Which of the crystals that contain gallium has the wanted shear modulus

The task is to find, among 8 crystals that contain gallium, a crystal with a shear modulus of 67 GPa. The tolerance is 1 GPa. The calculations use MACE-MPA-0 in MACE 0.3.16, one candidate at a time.

For each candidate, earlier calculations provide the formation energy. The table collects these values.

| candidate | structure | formation energy (eV/atom) |
|---|---|---|
| Hf6GaPb | Pm-3 | -0.084 |
| LuGaGe | P-6m2 | -0.480 |
| YGaO3 | R32 | -2.718 |
| YScGa2O6 | R3 | -2.765 |
| ScGaCu2O4 | P-31m | -1.959 |
| AlGa4BAs6 | Cm | -0.216 |
| AlGaTlP3 | P3m1 | -0.250 |
| GaCd2AgS4 | I-42m | -0.587 |

Among crystals that contain gallium, a higher formation energy mostly goes with a lower shear modulus. Earlier results show this. We use it to choose the next candidate. We start with ScGaCu2O4. The calculation gives 47 GPa. The result is too low. The search moves to a lower formation energy. The next candidate is YScGa2O6, at -2.765 eV/atom. It yields 66 GPa. The value meets the target of 67 GPa. The search ends with this crystal.